### Sc3Co2Ge3 (Cmcm): search over biaxial strain in the (001) plane for a target volume per atom

Aim of this series: the biaxial strain in the (001) plane giving Sc3Co2Ge3 (Cmcm) a volume per atom of 16.10 Å³ within 0.04 Å³, found from runs with PBEsol in Quantum ESPRESSO 7.5. We could run the calculations at -2, -1, 0, +1 and +2 %, and at no other settings.

First run at 0 %: 15.93 Å³. The value so far was too low. Since stretching a crystal usually gives it more volume, the next run used +2 %, on the side this pointed to, and gave 16.31 Å³.

Fitting a straight line to the last two runs gave about +0.9 %. The closest setting on hand, +1 %, was run next and gave 16.12 Å³. The search ended here, since the result was inside the tolerance. Total: three runs.

The full list of runs, in order of execution, is given below.

| strain (%) | volume per atom (Å³) |
|---|---|
| 0 | 15.93 |
| 2 | 16.31 |
| 1 | 16.12 |